The question was which of 11 sheets that contain selenium had an electron affinity of 6.154 eV, within 0.090 eV. The electron affinity was calculated for one candidate at a time with LDA in SIESTA 5.4.2. Before these calculations, all structures had been relaxed with PBEsol. Earlier calculations had given the band gap for each candidate, listed in the table below.

| candidate | band gap (eV) |
|---|---|
| HfSe2 | 0.776 |
| Ge4Te2SeS | 0.815 |
| Sb2Se3 | 0.778 |
| HfSn3Se4S4 | 0.307 |
| Ge4Se3S | 0.983 |
| SnSeS | 0.816 |
| HfSeS | 0.488 |
| ZrPtSn2Se4S4 | 0.550 |
| PtSnSe2S2 | 0.712 |
| WMoSe2S2 | 1.757 |
| Hf2Sn2Se5S3 | 0.779 |

For sheets that contain selenium, earlier results indicated that the electron affinity was mostly smaller where the band gap was larger. This rule guided the search. For the first candidate, Ge4Se3S, the result was 3.543 eV. To raise the value, HfSn3Se4S4 was calculated next, its band gap being 0.307 eV and thus smaller. The result was 6.158 eV. This crystal matched the target of 6.154 eV, and the search was ended after two runs.